This page tracks a search: what strain along [0001] under uniaxial stress brings the band gap of Mg2ZnO3 (P-3m1) to 3.014 eV, to within 0.003 eV? The calculations use BLYP in SIESTA. The workflow accepts only -3.6, -2.4, -1.2 and 0 % as settings, so the answer has to come from this list.

We start at 0 % and get 2.878 eV. We begin at the edge of the range and get a value that is too low. This leaves one direction open, so we continue with -1.2 % and obtain 2.952 eV. From the last two runs, a linear estimate gives about -2.2 %. The nearest setting we can use is -2.4 %, and it gives 3.016 eV. That is close enough to the target of 3.014 eV, and the search ends.